The question is which of 12 crystals that contain aluminium has a band gap of 1.35 eV, within 0.20 eV. The band gap is calculated with HSE06@PBE in GPAW, one candidate after the other. Structure relaxation was done with PBEsol prior to the calculations listed here. The table lists the mean atomic mass of each candidate. These values are already known.

| candidate | mean atomic mass (u) |
|---|---|
| SrHfAl2O6 (P4/mmm) | 41.6 |
| Cs3AlO3 (P2_1/c) | 67.7 |
| Al2GaInAs3P (Amm2) | 61.8 |
| LiAlGeO4 (I-4) | 24.4 |
| CsAlSe2 (Fd-3m) | 79.5 |
| Y3Al3In2N8 (Cm) | 43.1 |
| AlB5Sb6 (Cm) | 67.6 |
| Al2InAs3 (P3m1) | 65.6 |
| Al2GaIn2Sb5 (Imm2) | 96.2 |
| GaAl3N4 (Pm) | 25.8 |
| Y2Al3GaIn2O12 (R3) | 37.5 |
| Al2GaB3N6 (P31m) | 20.0 |

The choice follows a trend seen in earlier results for crystals that contain aluminium. When the mean atomic mass is higher, the band gap is mostly smaller.

1. First we calculate Al2GaIn2Sb5. The band gap is 1.00 eV.
2. This falls short. The next candidate, CsAlSe2, has a lower mean atomic mass of 79.5 u. Its result is 1.48 eV.

The search is complete. This is the crystal it was looking for.